**Matching a wanted density among crystals that contain carbon**

Our task is to find, among 12 crystals that contain carbon, a crystal whose density is 6.407 g/cm³, within 0.200 g/cm³. Each candidate is calculated in turn with PBE, using the unnamed code.

For every candidate the mean atomic mass is known beforehand, and we list it below.

\begin{tabular}{lrr}
\hline
candidate & structure & mean atomic mass (u) \\
\hline
Si2GeC & P3m1 & 35.2 \\
HfC & rock salt & 95.3 \\
MgNi3C & Pm-3m & 42.5 \\
SiC7 & P3m1 & 14.0 \\
Zr2Si3Ge3C2 & R3m & 50.9 \\
TiSnPb3C3 & P3m1 & 103.0 \\
TiSi2C3 & I-4m2 & 23.3 \\
Nb2V2CN3 & Cm & 42.7 \\
LiZnC12 & P6/mmm & 15.5 \\
Na2CO3 & C2/m & 17.7 \\
Ga2BC2 & I4/mmm & 34.9 \\
SiC11 & Cm & 13.4 \\
\hline
\end{tabular}

A useful guide comes from earlier results for crystals that contain carbon. Those with a higher mean atomic mass mostly have a higher density, so we pick candidates with this in mind. The search opens with SiC7. Its density is 3.387 g/cm³. The result is below the target. We therefore try Nb2V2CN3, with a higher mean atomic mass of 42.7 u, and obtain 7.054 g/cm³. By a straight-line estimate, we want a mean atomic mass of about 37.6 u. The remaining candidate closest to this is Si2GeC, at 35.2 u, and it gives 3.782 g/cm³. A straight line through the last two results puts the target at a mean atomic mass of about 41.2 u. Among the crystals left, MgNi3C comes nearest, with 42.5 u, and it gives 6.333 g/cm³. That is close enough to the target of 6.407 g/cm³, so this crystal is our answer.